### Search over biaxial strain in the (0001) plane for the target strain normal to the plane of Si7C3 (R3m)

This memo records a search for the biaxial strain in the (0001) plane at which Si7C3 (R3m) has a strain normal to the plane of -0.587 %, within 0.100 %, using PET-OMAD-S in UPET. The set of permitted settings is -1.5, -0.75, +0.75 and +1.5 %. Runs outside this set are not possible.

Starting at -0.75 %, the calculation gives 0.569 %. Value so far: too high. Known behaviour: a crystal that is stretched in a plane usually gets thinner across it. Next setting: +0.75 %, result -0.553 %. This is within tolerance of the target, and the search ends.